We ask at which share of Zr replaced by Hf the mean nearest-neighbour distance of Zr2SiC (Pmc2_1) reaches 2.347 Å, within 0.001 Å, and answer this with PBEsol calculations in the unnamed plane-wave code. Runs are available at 0, 25, 50, 75 and 100 % and at no other settings.

A first run at 100 % returns 2.333 Å. Because the first run was already at a limit of the range and came out too low, the remaining choices all fall on one side. 50 % was next in line and produced 2.337 Å. We are closer now but not there yet, so we went on to 25 % and found 2.342 Å. The result moved toward the target without reaching it, so the next run goes further, to 0 %. It yields 2.347 Å. This is close enough to 2.347 Å to satisfy the tolerance, and the search stops at this point.